Tuning the in-plane stress of AlGaBiAs (I2_12_12_1) by biaxial strain in the (001) plane

The target is an in-plane stress of -2.09 GPa for AlGaBiAs (I2_12_12_1), with a tolerance of 0.20 GPa. The biaxial strain in the (001) plane is varied between runs, each calculated with LDA in CP2K. At settings other than -2, -1, +1 and +2 %, no runs could be done.

At +2 %, the first calculation yields 1.64 GPa. It is known that more stretching needs more tensile stress. With the current value too high, the search therefore moves to -1 %, where the result is -0.94 GPa. A straight line through the last two runs reaches the target at about -2.3 %. The nearest available setting is -2 %, which gives -1.96 GPa. This result is close enough to the target of -2.09 GPa, so the search stops here, after three runs in total.